The question here is at which biaxial strain in the (110) plane the density of SiC (zinc blende) comes within 0.004 g/cm³ of 3.194 g/cm³. I answered it with r2SCAN calculations in the unnamed plane-wave code. The answer has to come from runs at 0, +0.5, +1 and +1.5 %, as I cannot run at any other setting.

I started at 0 %, which gives 3.221 g/cm³.

So far the value is too high. Since stretching a crystal usually lowers its density, I moved to +0.5 %, which gives 3.194 g/cm³. I accepted this value, since it lies within the tolerance, and made no further runs.